We have 13 crystals of two elements and want the one whose elastic constant C11 is 159.11 GPa, give or take 20.00 GPa. Each candidate is calculated separately with r2SCAN+rVV10 in VASP 6.6.1. Here are the volumes per atom of the candidates, taken from calculations done before:

```
candidate    structure  volume per atom (Å³)
YB6              Pm-3m                   9.7
Tl2Te5            I4/m                  35.1
HfN          rock salt                  11.4
ZrN          rock salt                  12.0
NaF          rock salt                  11.8
SnSe2        CdI2 type                  26.3
TiN          rock salt                   9.5
ZrS2            P6_3mc                  23.1
NbRu3       Cu3Au type                  14.4
InAs       zinc blende                  28.2
TiO              Pm-3m                  11.1
CuPd         CsCl type                  13.1
GeH              P-3m1                  17.0
```

What helps in picking candidates is that, for crystals of two elements, earlier results mostly pair a larger volume per atom with a lower elastic constant C11.

The calculation for InAs, the first candidate, gives 84.06 GPa. That is too low, so the next candidate should have a smaller volume per atom: SnSe2, with 26.3 Å³. It gives 112.33 GPa. A linear estimate from the last two results suggests a volume per atom of about 23.2 Å³. Among those left, ZrS2 is closest with 23.1 Å³. Its result is 141.05 GPa. So this crystal is the one, found after three runs.